For SrRu2O6 (P-31m), the biaxial strain in the (0001) plane is sought at which the volume per atom equals 12.83 Å³ to within 0.01 Å³. The calculations employ LDA and were run in the unnamed plane-wave code. The available settings are limited to -4.5, -3, -1.5 and 0 %, and calculations at intermediate values are not possible.

The initial run was made at 0 % and produced 12.93 Å³.

The value obtained so far is too high. Since stretching a crystal usually gives it more volume, the next run was made at -1.5 %, which gives 12.86 Å³.

The direction of the last step was correct, but its size was not sufficient. Proceeding further to -3 % gave 12.79 Å³.

Between the neighbouring settings -3 % and -1.5 % the result passes the target of 12.83 Å³, yet neither setting lies within the tolerance. The nearest result is that of -1.5 %, namely 12.86 Å³. Interpolating linearly, the target would be reached at roughly -2.1 %.